We look among 10 films that contain selenium for one with an ionisation energy of 6.43 eV, within 0.06 eV. The ionisation energy is calculated with PBE0@PBE in GPAW 26.7.0, one candidate after another. These calculations start from structures relaxed with PBE, not with the method used for the properties themselves.

We begin from the band gap of the candidates, taken from earlier calculations and given in the table that follows.

| candidate | crystal structure | film | band gap (eV) |
|---|---|---|---|
| MgZn3Se2S2(11-20) | P3m1 | 10.0 Å | 3.878 |
| Zn3TeSe2(10-10) | – | 10 Å, Te at the surface | 2.647 |
| SiSe2(110) | I-42d | 12.1 Å | 3.700 |
| NaBiSeS(100) | Pmn2_1 | 4.2 Å | 2.738 |
| SnPbSe2(100) | P4/nmm | 4.3 Å | 2.536 |
| CdPbSeS(11-20) | R3m | 6.3 Å | 3.058 |
| Cd2TeSe(11-20) | P3m1 | 9.1 Å | 2.821 |
| Al2SeS(100) | Pmn2_1 | 5.6 Å | 1.977 |
| Cd3Te2Se(11-20) | P3m1 | 9.2 Å | 2.649 |
| ZnSe(10-10) | – | 10 Å, Se at the surface | 3.348 |

For films that contain selenium, earlier results indicate that the ionisation energy is mostly higher where the band gap is larger. The choice of candidates follows this trend. The first candidate is ZnSe(10-10). Its ionisation energy is 6.78 eV. Too high. Following the rule of thumb, we move to a smaller band gap and calculate Cd2TeSe(11-20) (2.821 eV), which gives 6.45 eV. This is close enough to the target of 6.43 eV, so this is the crystal we set out to find.